## Setting the mean nearest-neighbour distance of SrGaGeH (P3m1) by varying the biaxial strain in the (0001) plane

For SrGaGeH (P3m1), we look for the biaxial strain in the (0001) plane that brings the mean nearest-neighbour distance to 2.1159 Å, within 0.0008 Å. The runs are done with PBEsol in Quantum ESPRESSO. Runs can only be done at 0, +0.5, +1 and +1.5 %. Nothing in between is available.

A first run at +1.5 % gives a value of 2.1254 Å. The value so far is too high. Since stretching a crystal usually moves its atoms apart, the next run moves to +1 %, which gives 2.1206 Å. From a linear estimate through the last two points, the target lies near +0.51 %. The closest available setting, +0.5 %, yields 2.1154 Å. The target of 2.1159 Å is met within the tolerance, and the search finishes after three runs.

Each run described in this section is given in the table, ordered by when it was made.

```json
[
  {"strain (%)": 1.5, "mean nearest-neighbour distance (Å)": 2.1254},
  {"strain (%)": 1, "mean nearest-neighbour distance (Å)": 2.1206},
  {"strain (%)": 0.5, "mean nearest-neighbour distance (Å)": 2.1154}
]
```